**Search over biaxial strain in the (0001) plane for a target density in Al2CS (R3m)**

At which biaxial strain in the (0001) plane does the density of Al2CS (R3m) come to 2.755 g/cm³, within 0.009 g/cm³? Calculations with MACE-MPA-0+D3(BJ) in MACE 0.3.16 give the answer. Results can be looked up for the settings -3, -2, -1 and 0 %, but not for any intermediate setting.

The first run, at 0 %, gives 2.686 g/cm³. The value so far is too low. Since stretching a crystal usually lowers its density, the next run moves to -1 %, which gives 2.729 g/cm³. Drawing a straight line through the last two results, we expect the target at about -1.6 %. The run at -2 %, the nearest setting we can use, gives 2.773 g/cm³. For the settings available, 2.755 g/cm³ cannot be hit. It lies between the results of the neighbouring settings -2 % and -1 %, and neither is within the tolerance. The nearest result is 2.773 g/cm³, from -2 %. Drawing a straight line between the two gives about -1.6 % for the target.